Which of 13 films that contain boron has a minimum direct gap of 1.49 eV within 0.05 eV? The minimum direct gap is calculated with PBE in the unnamed code, one candidate at a time. Previously calculated mean nearest-neighbour distances of the candidates are given in the table below.

```
candidate	crystal structure	film	mean nearest-neighbour distance (Å)
LaB5C(110)	P4mm	5.9 Å	1.806
B7P5N2(110)	–	11 Å, N at the surface	1.804
AlGaInBSb4(010)	Cm	4.3 Å	2.455
AlB2P3(110)	Cmc2_1	10.3 Å	2.019
BN(11-20)	wurtzite	12.8 Å	1.527
BP(110)	zinc blende	6.4 Å	1.916
ScAlB2N4(010)	–	10 Å, Sc at the surface	1.676
AlBSb2(11-20)	R3m	8.1 Å	2.375
B2Te5(100)	I4/m	12.0 Å	2.367
GaBP2(11-20)	P3m1	3.5 Å	1.983
Al2BN3(100)	Cmc2_1	4.5 Å	1.689
AlBPN(11-20)	P3m1	9.5 Å	1.722
GaInBAs3(11-20)	P3m1	5.9 Å	2.303
```

Previous results for films that contain boron link a larger mean nearest-neighbour distance mostly to a smaller minimum direct gap, and the choice is based on this. For the first candidate, GaBP2(11-20), the minimum direct gap is 1.33 eV. The value falls short of the target, so BP(110), with a smaller mean nearest-neighbour distance of 1.916 Å, comes next and gives 1.51 eV. This is the crystal sought, and the search ends.